To identify which of 14 films with (100) faces had an ionisation energy of 5.574 eV within 0.100 eV, the candidates were calculated individually with PBE in VASP 6.6.1. Earlier calculations had already provided the mean nearest-neighbour distance for each candidate, as shown below.

```
candidate        crystal structure   film  mean nearest-neighbour distance (Å)
Zn5TeSeS3(100)                Imm2  6.0 Å                                2.362
GaAlN2(100)                 Pca2_1  5.5 Å                                1.820
Mg5Te2S3(100)                I-4m2  6.4 Å                                2.519
SrTiO3(100)                 I4/mcm  5.6 Å                                1.977
AlGaWO6(100)               P-42_1m  9.2 Å                                1.862
ZrO2(100)                   Pca2_1  8.0 Å                                2.019
AlGa2Sb3(100)                 Imm2  4.4 Å                                2.645
Na4ZrCO6(100)                   C2  9.3 Å                                1.825
SiGeO4(100)                P-42_1m  8.7 Å                                1.780
AlNO4(100)                     I-4  6.9 Å                                1.411
GaAlP2(100)                  P-4m2  5.8 Å                                2.358
In3AsP2(100)                 I-4m2  4.3 Å                                2.533
Al2GaSb2As(100)               Imm2  8.6 Å                                2.546
Ga3BiAs2(100)                I-4m2  4.2 Å                                2.488
```

Earlier work on films with (100) faces had shown a general tendency for a larger mean nearest-neighbour distance to accompany a lower ionisation energy, and the search followed this tendency.

1. Starting with AlNO4(100), the calculation gave 6.923 eV.
2. As the value exceeded the target, the next candidate was Na4ZrCO6(100), whose mean nearest-neighbour distance was larger at 1.825 Å. The result was 4.345 eV.
3. The value lay below the target, so the search moved to a smaller mean nearest-neighbour distance. For SiGeO4(100), with 1.780 Å, the calculation gave 8.356 eV.
4. The value lay above the target, so the search moved to a larger mean nearest-neighbour distance. For GaAlN2(100), with 1.820 Å, the calculation gave 5.617 eV.

This crystal satisfied the requirement of 5.574 eV, and the search closed after four runs.